For Co4Pd (I4/mmm), the question is which biaxial strain in the (100) plane gives a density of 9.85 g/cm³ within 0.02 g/cm³. Each run is a PBEsol calculation in VASP. The entries for this crystal cover -1.5, -0.75, 0, +0.75 and +1.5 % and no other settings.

The search begins at 0 % with a result of 10.04 g/cm³.
The last result is too high. As stretching a crystal usually lowers its density, the next candidate is +0.75 %, whose run gives 9.95 g/cm³.
A straight line through the last two runs reaches the target at about +1.58 %. The nearest available setting, +1.5 %, gives 9.86 g/cm³.
This satisfies the tolerance. No more settings are tried.